In3Ru (P4_2/mnm): adjusting strain along [001] under uniaxial stress to reach a chosen band gap

This section searches for the strain along [001] under uniaxial stress that brings the band gap of In3Ru (P4_2/mnm) to 0.664 eV, within 0.009 eV. All runs use HSE06@PBE in GPAW. Before these calculations, we relax the crystal structures with r2SCAN. Our runs are limited to the settings -3, -1.5, 0, +1.5 and +3 %.

At 0 %, our first run yields 0.633 eV. We are below the target but cannot yet tell which way to go, so we run at +3 % as well. This gives 0.689 eV. From a linear estimate based on the last two runs, we expect the target near +1.7 %. We run at +1.5 %, the closest available setting, and obtain 0.667 eV. Since the value is within the tolerance, the search ends.